Candidates are calculated one after another until one has an ionisation energy of 5.338 eV, within 0.040 eV. The pool holds 11 films that contain gallium. The method is PBEsol in VASP. The band gap of every candidate is known from earlier calculations. It is listed below.

| candidate | crystal structure | film | band gap (eV) |
|---|---|---|---|
| AlGaS3(100) | C2/m | 7.6 Å | 0.74 |
| Ga5AsP4(010) | Cm | 7.8 Å | 1.07 |
| Al2Ga3As2P3(100) | Imm2 | 3.9 Å | 1.75 |
| AgGaS2(110) | I-42d | 12.0 Å | 1.62 |
| Al3GaBiAs3(11-20) | R3m | 4.1 Å | 1.55 |
| GaB2N3(100) | Imm2 | 6.8 Å | 2.02 |
| GaInP2(11-20) | R3m | 7.9 Å | 0.95 |
| AlGa2P3(100) | I-4m2 | 7.7 Å | 1.17 |
| GaAs(10-10) | wurtzite | 10.4 Å | 0.95 |
| Ga5SbAs2P2(100) | I-4m2 | 8.0 Å | 0.54 |
| Ga2In3SbAs4(100) | Imm2 | 4.2 Å | 0.94 |

This search draws on earlier results for films that contain gallium. In those, the ionisation energy was mostly higher when the band gap was larger. The next candidate is chosen accordingly.

First, GaInP2(11-20) is calculated. It gives 5.063 eV. A result that is too low calls for a larger band gap. The candidate AlGa2P3(100) has 1.17 eV. It yields 5.496 eV. The linear estimate from the last two results is a band gap of roughly 1.09 eV. Ga5AsP4(010), with 1.07 eV, is the closest of those left, and its result is 5.271 eV. The search ends without a match. The results so far and the rule that guided the search place the wanted band gap between 1.07 eV and 1.17 eV. No untried candidate has a band gap in that range. The closest result was that of Ga5AsP4(010), at 5.271 eV.